At what pressure is the lattice parameter a of Zn2TeS (P3m1) equal to 4.083 Å, within 0.001 Å? Stillinger-Weber calculations in LAMMPS give the answer. Runs are possible only at the following settings: 0, 0.5, 1 and 2 GPa.

The first run, at 0 GPa, gives 4.094 Å.

The current value is too high. It is known that pressure usually shortens the lattice parameters. This points to 0.5 GPa, and the run there gives 4.088 Å.

A straight line through the last two runs reaches the target at about 0.92 GPa. The nearest available setting is 1 GPa, which gives 4.083 Å.

This meets the target of 4.083 Å within the tolerance, and the search ends after three runs.